### Screening crystals of space group Pm by Debye temperature

Using Stillinger-Weber in LAMMPS, we go through 13 crystals of space group Pm one at a time, looking for a Debye temperature of 182 K within 4 K.

We start from known values. Earlier calculations give the following volumes per atom:

```
candidate	volume per atom (Å³)
ZnCd3Te2S2	27.855
Zn3HgSeS3	21.881
ZnHg3TeSe2S	27.116
Zn8Cd2Te3Se4S3	24.526
ZnCd7Te4Se2S2	29.243
ZnCd2HgSe2S2	24.951
Zn5Hg3S8	21.716
Zn3Cd3Te4SeS	28.418
ZnCd4HgTe6	32.931
Zn2Hg2Te3S	28.266
Hg6TeSe3S2	27.911
Zn3HgTe2Se2	26.646
Zn6Cd2TeSeS6	22.529
```

Among crystals of space group Pm, a larger volume per atom mostly goes with a lower Debye temperature, according to earlier results. That helps us pick the next candidate.

The first candidate is ZnCd3Te2S2, and its Debye temperature comes out as 256 K.

Above the target, so we choose ZnCd4HgTe6, whose volume per atom of 32.931 Å³ is larger, and obtain 182 K.

Close enough to 182 K. This crystal is the one we were after.